### Share of Zr replaced by Ti needed for a chosen mean nearest-neighbour distance in ZrO2 (P4_2/nmc)

The aim here is to find the share of Zr replaced by Ti at which ZrO2 (P4_2/nmc) has a mean nearest-neighbour distance of 1.8815 Å, give or take 0.0050 Å. Each run uses PET-MAD-S 1.6 in UPET. The available settings are limited to 0, 25, 50, 75 and 100 %.

First up is 0 %, giving 2.0706 Å.

Run one used an extreme setting, and its value was too high. That leaves settings on one side only, and 50 % comes next, giving 1.8974 Å.

That moved in the right direction, though not far enough. Going on to 75 % gives 1.8940 Å.

Since the last step helped but fell short, we continue to 100 %. The result is 1.8815 Å.

That is within tolerance of the target, so the search stops here after four runs.